## Screening crystals that contain strontium by formation energy

Which of these 12 crystals that contain strontium reaches a formation energy of -2.1453 eV/atom? A miss of up to 0.0700 eV/atom is allowed. We compute the formation energy of one candidate after another, using PBEsol in GPAW. The table below gives the known mean atomic mass of each candidate.

| candidate | mean atomic mass (u) |
|---|---|
| SrHfO3 (cubic perovskite) | 63 |
| SrHfRu6Si4 (P6/mmm) | 82 |
| Sr2CuO3 (Immm) | 48 |
| Sr2TiPbO6 (I4/m) | 53 |
| Sr4Ca4Ge3Sn (Pm) | 71 |
| Sr2VBiO6 (P4/mmm) | 53 |
| Sr2CuWO6 (Fm-3m) | 52 |
| BaSrFe4P3Br3 (Amm2) | 65 |
| Sr2CdTeS6 (I4/m) | 61 |
| Sr2Hf2SiCl5 (Immm) | 74 |
| Ba2SrTeO6 (R-3) | 59 |
| SrMgMn2O5 (Pmmm) | 34 |

Among crystals that contain strontium, a higher mean atomic mass mostly goes with a higher formation energy. We use this to choose the next candidate.

Our first choice is Sr2CdTeS6. The calculation gives -0.8423 eV/atom.

Too high. The next candidate should have a lower mean atomic mass. We take Sr2CuO3 (48 u), which gives -2.1379 eV/atom.

This crystal meets the target of -2.1453 eV/atom. The search is complete.